Target: a minimum optical phonon frequency of 66.35 cm⁻¹ for ZnCdO2 (P3m1), tolerance 0.60 cm⁻¹. Variable: biaxial strain in the (0001) plane. Calculations: PET-OMat-S in UPET. Only the settings -2, -1, 0, +1 and +2 % can be run.

At +2 %, the first result is 77.86 cm⁻¹. First run at an extreme setting: value too high. Remaining settings are all on one side. Next run: 0 %, result 69.87 cm⁻¹.

The last two runs, joined by a straight line, give an estimate of about -0.9 %. The next run is at -1 %, the nearest setting available, and gives 69.31 cm⁻¹. Continuing in the same direction, the run at -2 % gives 66.58 cm⁻¹. This is within tolerance of the target, and the search ends.